Starting from 12 crystals of space group Cm, candidates were calculated one by one with HSE06 in the unnamed code to find one with a band gap of 1.0 eV, within 0.1 eV. The structures used here had first been relaxed with PBEsol.

Known values of mean atomic mass for the candidates are listed below.

```
candidate	mean atomic mass (u)
AlGa3As2P2	55.99
Zr2WMoO10	44.44
Ga3SbAsP	72.80
Si7Sn	39.41
Al3Ga2InP6	43.42
GeSnSb2Te5	119.21
ZnSiO3	28.29
Al3SbAsP	51.43
AlGa3In2As6	76.28
Al2GaInSe6	71.23
Al2In3SbP4	64.41
AlGa4SbAs2P2	63.94
```

In earlier results for crystals of space group Cm, those with a higher mean atomic mass mostly had a smaller band gap, and this trend guided the search.

The first calculation, for ZnSiO3, gave a band gap of 2.8 eV. To bring the value down, a higher mean atomic mass was needed. Ga3SbAsP, with a mean atomic mass of 72.80 u, came next and gave 1.3 eV. The straight line through the two latest results met the target at a mean atomic mass of about 81.70 u, and AlGa3In2As6, at 76.28 u, was the nearest candidate left. It gave 1.0 eV. This was the crystal that had been looked for, and the search ended after three runs.